Which of 12 crystals of three elements reaches a band gap of 2.645 eV, within 0.200 eV? HSE06+D3(BJ) calculations in the unnamed code test one candidate at a time. The structures were relaxed beforehand with r2SCAN, a different method.

The table gives the known mean atomic mass for every candidate.

| candidate | mean atomic mass (u) |
|---|---|
| GeSn2N4 (P2_1/m) | 52.3 |
| Hf3Ge3N8 (R-3m) | 61.8 |
| HfGeO4 (P-3m1) | 52.5 |
| SiGeO4 (C222_1) | 27.5 |
| NbVSe4 (P2_1/c) | 76.6 |
| LaSO (Cmce) | 62.3 |
| Ge3Sn3N8 (R-3m) | 49.0 |
| SrTiO3 (P4mm) | 36.7 |
| Na3VO4 (I-42m) | 23.0 |
| LaY3O6 (P3m1) | 50.2 |
| K3VO4 (I-42m) | 29.0 |
| Si3GeO8 (C2) | 23.7 |

Earlier results for crystals of three elements show that a higher mean atomic mass mostly goes with a smaller band gap, which guides the choice. Starting with LaY3O6, the calculated band gap is 5.590 eV. To come down, the next choice is LaSO, whose mean atomic mass of 62.3 u is higher. It gives 2.546 eV. This crystal is the one the search was looking for.